## Selection of a crystal with a chosen band gap from crystals of space group Cm

Which of 9 crystals of space group Cm has a band gap of 0.8 eV, within 0.1 eV? The band gap is calculated with MS2 in VASP, one candidate at a time. Relaxation of the structures was done separately, with PBE, before the present calculations.

The table gives the known mean atomic mass for every candidate.

```
candidate   mean atomic mass (u)
Ti5Nb                      55.37
Ge11Sn                     76.47
Hf5Nb                     164.23
SiGe11                     68.92
CdSn3O4                    66.57
Al3Ga2InP6                 43.42
Ta2NbN3                    82.80
Al5InAs5P                  54.61
SiGeN2O                    28.95
```

Earlier results for crystals of space group Cm show that those with a higher mean atomic mass mostly have a smaller band gap. This guides the choice.

Starting with Al3Ga2InP6, the result is 1.9 eV. A value above the target calls for a higher mean atomic mass. The choice is Ge11Sn, whose mean atomic mass is 76.47 u, and its result is 0.0 eV. A linear estimate places the target at a mean atomic mass of about 62.55 u. Among those not yet calculated, CdSn3O4 comes closest with 66.57 u. It yields 0.7 eV. This is the crystal sought. The search ends after three runs.